I search 9 crystals that contain selenium for an effective electron mass of 0.539 mₑ, within 0.020 mₑ. Each candidate gets its own GLLB-SC calculation in GPAW. I relaxed the crystal structures beforehand with rVV10, a different method from the one behind these values.

Here is the minimum direct gap for each candidate, as known from earlier calculations.

```
candidate      structure  minimum direct gap (eV)
W4Te7Se               Pm                     1.09
Sn3Pb3Te3SeS2         Cm                     0.81
Mo4Te7Se              Pm                     1.12
Ge3SnTeSe3            Pm                     0.92
Ga4TeSe3            P3m1                     0.78
SnPb3TeSe3            Pm                     0.56
Ge2TeSe           Pmc2_1                     1.06
Sc2Ge2Se5          P-3m1                     1.42
GeSnBi4Se8          C2/m                     0.79
```

The choice follows a trend from earlier results for crystals that contain selenium: a larger minimum direct gap mostly comes with a larger effective electron mass.

My first calculation is for Sn3Pb3Te3SeS2 and gives 0.165 mₑ. Since the result lies below the target, I pick W4Te7Se, whose minimum direct gap is larger at 1.09 eV. It gives 0.552 mₑ. This meets the target 0.539 mₑ within the tolerance, and the search ends with this crystal.